The question here is which of 13 crystals of space group P-3m1 has a maximum zone-centre phonon frequency without LO shift of 568 cm⁻¹, within 20 cm⁻¹, with the maximum zone-centre phonon frequency without LO shift calculated for one candidate at a time at the LDA level in VASP 6.6.1.

For each of the candidates, the volume per atom has already been calculated in earlier work, and these values are collected in the table below.

```json
[
  {"candidate": "Sc2BN3", "volume per atom (Å³)": 9.02},
  {"candidate": "Mg5ZnO6", "volume per atom (Å³)": 9.08},
  {"candidate": "MgBe2N2", "volume per atom (Å³)": 7.37},
  {"candidate": "Ca2MgO3", "volume per atom (Å³)": 11.68},
  {"candidate": "Ga2O3", "volume per atom (Å³)": 10.10},
  {"candidate": "Y2SO2", "volume per atom (Å³)": 15.64},
  {"candidate": "BaCa2Sb2", "volume per atom (Å³)": 36.56},
  {"candidate": "ScGaCu2O4", "volume per atom (Å³)": 11.43},
  {"candidate": "Ce2ZrS6", "volume per atom (Å³)": 21.07},
  {"candidate": "NiRu2", "volume per atom (Å³)": 12.30},
  {"candidate": "Ce2ZrSe6", "volume per atom (Å³)": 24.32},
  {"candidate": "Gd2SO2", "volume per atom (Å³)": 16.25},
  {"candidate": "LiAuSn2", "volume per atom (Å³)": 21.08}
]
```

Since earlier results for crystals of space group P-3m1 show that those with a larger volume per atom mostly have a lower maximum zone-centre phonon frequency without LO shift, the volume per atom of each candidate offered a guide to where its maximum zone-centre phonon frequency without LO shift would lie.

Sc2BN3 is taken as the first candidate and yields 754 cm⁻¹.

As the result exceeds the target, the search turns to a crystal with a larger volume per atom, namely Gd2SO2 (16.25 Å³), and obtains 446 cm⁻¹.

A straight line through the last two results puts the target at a volume per atom of about 13.39 Å³. Of the remaining candidates, NiRu2 comes nearest with 12.30 Å³, and it gives 266 cm⁻¹.

The value for NiRu2 departs from the target rather than approaching it, a reminder that the volume per atom is not the only factor involved. Since the target is undershot, the next candidate is Mg5ZnO6, whose volume per atom is smaller at 9.08 Å³, and it returns 697 cm⁻¹.

Drawing a straight line through the two most recent results places the target at a volume per atom of roughly 10.04 Å³, which leads to Ga2O3 (10.10 Å³) and a result of 569 cm⁻¹.

This crystal is therefore the one that was sought, and the search ended there.